The question addressed here is which of 11 crystals of space group R-3m has a band gap of 0.96 eV, within 0.20 eV. The band gap is calculated with HSE06 in the unnamed plane-wave code for one candidate at a time.

Already known for each candidate is the mean atomic mass, which the following table lists.

<table>
<tr><th>candidate</th><th>mean atomic mass (u)</th></tr>
<tr><td>Te</td><td>127.6</td></tr>
<tr><td>SiS2</td><td>30.7</td></tr>
<tr><td>LiAlO2</td><td>16.5</td></tr>
<tr><td>Mg2NCl</td><td>24.5</td></tr>
<tr><td>Al4C3</td><td>20.6</td></tr>
<tr><td>Ca2AsI</td><td>70.5</td></tr>
<tr><td>CdCl2</td><td>61.1</td></tr>
<tr><td>Pb2TeSe</td><td>155.2</td></tr>
<tr><td>GaP</td><td>50.3</td></tr>
<tr><td>GaS</td><td>50.9</td></tr>
<tr><td>GaGeTe</td><td>90.0</td></tr>
</table>

Earlier results for crystals of space group R-3m show that those with a higher mean atomic mass mostly have a smaller band gap, and this trend guides the choice of candidates.

The first crystal calculated is CdCl2, which gives 4.80 eV. The result lies above the target, so the next candidate should have a higher mean atomic mass. This is Pb2TeSe, whose mean atomic mass is 155.2 u, and it yields 0.97 eV. This crystal thus meets the target of 0.96 eV, which concludes the search.